For BP (zinc blende), which strain along [110] under uniaxial stress gives a minimum direct gap of 4.12 eV, within 0.03 eV? I find out by running G0W0@PBEsol calculations in VASP 6.6.1. All calculations start from structures relaxed with another method, PBE. Keep in mind that the calculations cover just -3, -2, -1 and 0 %. Values in between were not computed.

At -2 %, the first result is 3.96 eV. Since the result is too low and one run shows no direction, I add a run at -1 %. It gives 4.13 eV. This is within the tolerance of the target, so I stop here after two runs.